The task is to find, among 12 crystals that contain germanium, a crystal with a band gap of 2.13 eV, within 0.20 eV. Candidates are calculated one at a time with mBEEF in VASP. Earlier calculations give the following values of mean nearest-neighbour distance for the candidates.

```
candidate             mean nearest-neighbour distance (Å)
Hf2SiGeO8 (I-4m2)                                   1.749
Ga2GeS (I-42d)                                      2.424
Ge3Pb (P-4m2)                                       2.567
BeAg2GeS4 (I-4)                                     2.245
GaNi4Ge3 (Im-3m)                                    2.510
ZnGeSbP (I2_12_12_1)                                2.447
TiCo2Ge (Heusler)                                   2.506
GeO2 (P3_121)                                       1.737
GeBi2Te2Se2 (R-3m)                                  2.904
HfGeO4 (I4_1/amd)                                   1.799
Si6GeC5 (P31m)                                      1.931
Li4GeO4 (Cmcm)                                      1.835
```

Among crystals that contain germanium, those with a larger mean nearest-neighbour distance have mostly had a smaller band gap in earlier results, and the search uses this as a guide.

The calculation for GeO2, chosen first, gives a band gap of 4.19 eV.

The result is too high. The next candidate, BeAg2GeS4, has a larger mean nearest-neighbour distance (2.245 Å) and gives 2.11 eV.

This crystal therefore meets the criterion, and the search stops after two runs.